This search covers 10 crystals of two elements. The target effective electron mass is 0.50 mₑ, within 0.08 mₑ. Candidates are calculated one after the other with HSE06+D3 in VASP.

For each candidate, earlier calculations provide the minimum direct gap. These values are listed below.

| candidate | structure | minimum direct gap (eV) |
|---|---|---|
| HgO | Pnma | 3.028 |
| GeCl3 | R-3 | 4.885 |
| GaSe | R3m | 1.893 |
| RuO4 | C2/c | 3.927 |
| H4C5 | P2_1/c | 4.099 |
| WS2 | R3m | 2.423 |
| GeI3 | R-3 | 3.006 |
| SnS2 | CdI2 type | 2.831 |
| GeBr3 | R-3 | 3.932 |
| SiS2 | CdI2 type | 2.911 |

The choice uses a trend seen before in crystals of two elements. Crystals of this kind with a larger minimum direct gap mostly have a larger effective electron mass. Run 1 is for GeI3. It gives 1.47 mₑ. The last result is too high, so the search moves to a smaller minimum direct gap. WS2 (2.423 eV) gives 0.53 mₑ. WS2 gives 0.53 mₑ. This meets the target of 0.50 mₑ, after two runs.